Search over biaxial strain in the (001) plane for a specified Young's modulus of AlGa2BN4 (P-42m)

The aim is to find the biaxial strain in the (001) plane that brings the Young's modulus of AlGa2BN4 (P-42m) to 336.4 GPa, within a tolerance of 1.0 GPa. The calculations are carried out with PBEsol in Quantum ESPRESSO. Only the settings 0, +0.75, +1.5 and +2.25 % were available for the calculations.

At 0 %, the result was 348.3 GPa. Because the first run was made at the extreme setting and its result was too high, the search can proceed in one direction only. The run at +1.5 % followed and gave 339.1 GPa. The last two results, joined by a straight line, indicate roughly +1.94 %. At +2.25 %, the closest setting, the result was 333.8 GPa. No available setting gives a result within the tolerance. The two settings on either side of the target of 336.4 GPa are +1.5 % and +2.25 %, and the closer of them is +2.25 %, which gave 333.8 GPa. Linear interpolation between their results indicates a setting of about +1.88 %.